**TiTaN2 (P4/mmm): biaxial strain in the (001) plane required for a target Fermi velocity**

The aim is the biaxial strain in the (001) plane that brings the Fermi velocity of TiTaN2 (P4/mmm) to 7.81 ×10⁵ m/s, within 0.02 ×10⁵ m/s. Calculations with AM05 in Quantum ESPRESSO 7.5 answer this. Calculations are available only at 0, +1, +2 and +3 %.

A first run at 0 % gives 8.18 ×10⁵ m/s.
The first run, at the limit of the available settings, gave too high a value. Only the settings on one side are left, and +1 % is tried next: 8.10 ×10⁵ m/s.
Since the last step fell short, the run at +2 %, further in the same direction, follows and gives 7.96 ×10⁵ m/s.
From a straight line through the last two results, the target lies at about +3.1 %. We run at +3 %, the nearest setting available, and obtain 7.81 ×10⁵ m/s.
This lies within tolerance, so the search stops after four runs.